## A search among crystals that contain yttrium for a given band gap

The target is a band gap of 4.39 eV, within 0.10 eV. There are 8 crystals that contain yttrium to choose from. Each is calculated in turn with OFR2 in VASP 6.6.1. The crystal structures were relaxed beforehand with another method, PBEsol. For each candidate, the known mean atomic mass is shown in the table.

```
candidate          mean atomic mass (u)
Y2Au2SO3 (Pm)                      81.5
Y2Au2S3O (Pm)                      85.5
LaLu2YO6 (Pmn2_1)                  67.4
LuYO3 (Pnma)                       62.4
YAuSO (R3m)                        83.5
YAuS2 (R-3m)                       87.5
YAuO2 (R-3m)                       79.5
Y4BiSbS4 (P4/mmm)                  81.5
```

For crystals that contain yttrium, earlier results link the mean atomic mass and the band gap. A higher mean atomic mass mostly means a smaller band gap. The choice of candidates follows this rule.

For Y2Au2S3O, the first candidate, the calculated band gap is 1.78 eV. This is too low, so the next candidate has a lower mean atomic mass: LaLu2YO6, with 67.4 u. It gives 4.45 eV. This is the crystal we were looking for. No more candidates are needed.